The task is to find the strain along [0001] under uniaxial stress at which MgZnO2 (P3m1) has a transverse strain of -0.25 %, within 0.05 %, using PBE in Quantum ESPRESSO. Calculations are available only at the following settings: -1.6, -0.8, +0.8 and +1.6 %.

At +1.6 %, the first run yields -0.47 %. The result is too low, and because a crystal that is stretched in one direction usually shrinks across it, the next setting is +0.8 %. It yields -0.24 %. The result meets the target of -0.25 % within the tolerance, so no further run is needed. The search took two runs. Exactly -0.25 % would follow at about +0.835 %, by interpolation between the runs.